We go through 13 crystals with the antifluorite structure one at a time, computing the elastic constant C11 with PBEsol in GPAW, until one lands within 20 GPa of 187 GPa. The volumes per atom of the candidates come from earlier calculations and are listed below.

| candidate | volume per atom (Å³) |
|---|---|
| Zn2Si | 16.41 |
| Mg2Si | 21.06 |
| Al2Ru | 16.43 |
| Zn2Sn | 20.94 |
| Ru2P | 13.83 |
| Li2Se | 17.80 |
| K2Se | 36.44 |
| Cd2Pt | 21.02 |
| Hg2Sn | 27.28 |
| Rh2P | 13.90 |
| Rh2As | 15.33 |
| Ga2Pt | 17.35 |
| Zn2Ge | 17.48 |

Among crystals with the antifluorite structure, a larger volume per atom mostly goes with a lower elastic constant C11, according to earlier results. The search uses this to pick candidates. First candidate: Li2Se. Its elastic constant C11 comes out at 68 GPa. Since the value is too low, we try Ru2P, which has a smaller volume per atom (13.83 Å³). Result: 453 GPa. A straight line through the last two results puts the target at a volume per atom of about 16.57 Å³. Of the candidates left, Al2Ru comes nearest (16.43 Å³) and gives 192 GPa. This crystal fits 187 GPa, so the search closes after three runs.